**Screening crystals that contain sulfur by volume per atom**

Which of these 15 crystals that contain sulfur has a volume per atom of 20.712 Å³, within 0.500 Å³? We find out by calculating one candidate after another with PBEsol in CP2K.

Each candidate with its mean atomic mass, which we already have:

```json
[
  {"candidate": "Pb4TeSeS2 (Pmmm)", "mean atomic mass (u)": 137.44},
  {"candidate": "CdAgAuSiS4 (I-4)", "mean atomic mass (u)": 71.70},
  {"candidate": "Cd2Pb3SeS4 (R3m)", "mean atomic mass (u)": 105.36},
  {"candidate": "CaCuSO (Pmmm)", "mean atomic mass (u)": 37.92},
  {"candidate": "MgCd3Se2S2 (P3m1)", "mean atomic mass (u)": 72.95},
  {"candidate": "Zn2CdS3 (Imm2)", "mean atomic mass (u)": 56.56},
  {"candidate": "BaCaSO (Cmcm)", "mean atomic mass (u)": 56.37},
  {"candidate": "Sn2SeS (R-3m)", "mean atomic mass (u)": 87.11},
  {"candidate": "CdHg7Te2S6 (P3m1)", "mean atomic mass (u)": 122.76},
  {"candidate": "BaWS4 (I4_1/a)", "mean atomic mass (u)": 74.90},
  {"candidate": "Pt3PbS4 (Pmmm)", "mean atomic mass (u)": 115.09},
  {"candidate": "VS (NiAs type)", "mean atomic mass (u)": 41.50},
  {"candidate": "Cr3Ag2TeSe5S (P31m)", "mean atomic mass (u)": 77.19},
  {"candidate": "MgCdSeS (Pmm2)", "mean atomic mass (u)": 61.94},
  {"candidate": "Li3SeS2 (P4/mmm)", "mean atomic mass (u)": 27.32}
]
```

The choice is guided by earlier results for crystals that contain sulfur, in which a higher mean atomic mass mostly meant a larger volume per atom.

Starting with MgCdSeS, we get a volume per atom of 25.984 Å³. Since that is too high, we pick a crystal with a lower mean atomic mass, namely Li3SeS2 at 27.32 u. It gives 15.514 Å³. Linear estimate from the last two results: a mean atomic mass of about 44.51 u. The closest remaining candidate is VS (41.50 u). Result: 12.822 Å³. VS went the wrong way, against the rule of thumb. The mean atomic mass does not decide everything. We continue. Since that is too low, we pick a crystal with a higher mean atomic mass, namely Zn2CdS3 at 56.56 u. It gives 21.173 Å³. So this is the crystal we were looking for.